# A search over biaxial strain in the (0001) plane for a given electronic permittivity in AlAgS2 (P3m1)

To see at which biaxial strain in the (0001) plane AlAgS2 (P3m1) attains an electronic permittivity of 6.697, within 0.020, we run a sequence of calculations with r2SCAN in the unnamed code. We should keep in mind that runs can only be made at the following settings: -3, -1.5, 0, +1.5 and +3 %.

The first run, at 0 %, gives 6.811. The result lies above the target, and one run alone does not tell us the direction. At −3 % we get 7.026.

A straight line through the last two runs reaches the target at about +1.6 %. The nearest available setting is +1.5 %, and it gives 6.742. We are closer, though not yet there. Continuing to +3 %, we find 6.697. This result is within the tolerance, so the search is finished.